The task is to find a crystal with a formation energy of −0.93 eV/atom, within 0.06 eV/atom, among 11 crystals that contain magnesium. Calculations run one by one with r2SCAN in VASP 6.6.1. The mean nearest-neighbour distance of each candidate is known from earlier calculations. The table below lists them.

```
candidate	mean nearest-neighbour distance (Å)
Mg3Zn2CdSe6 (P3m1)	2.5190
MgCd3O4 (P-4m2)	2.1229
MgCd3Se2S2 (R3m)	2.5629
CsMgSb (P4/nmm)	3.2428
MgHgSn2As4 (I-4)	2.6226
MgZn6SnO8 (Cm)	1.9799
Mg6PdSb (Amm2)	2.8581
Mg5TeS4 (I4/m)	2.5424
MgZrTlIr (F-43m)	2.8751
MgZn5Te6 (P-31m)	2.8783
MgZnSiO4 (Cm)	1.7315
```

Guide for this search: among crystals that contain magnesium, those with a larger mean nearest-neighbour distance mostly have a higher formation energy. This comes from earlier results. First: MgHgSn2As4. Result: −0.23 eV/atom. Too high. So the next pick has a smaller mean nearest-neighbour distance. MgCd3O4, with 2.1229 Å, gives −1.59 eV/atom. Linear estimate from the last two results: mean nearest-neighbour distance of about 2.3654 Å. Nearest remaining candidate: Mg3Zn2CdSe6, 2.5190 Å. Result: −1.12 eV/atom. By a straight line through the last two points, the target lies at a mean nearest-neighbour distance of about 2.6791 Å. The next pick is MgCd3Se2S2 (2.5629 Å), which gives −0.96 eV/atom. The target was −0.93 eV/atom. This crystal meets it. No further candidates are needed.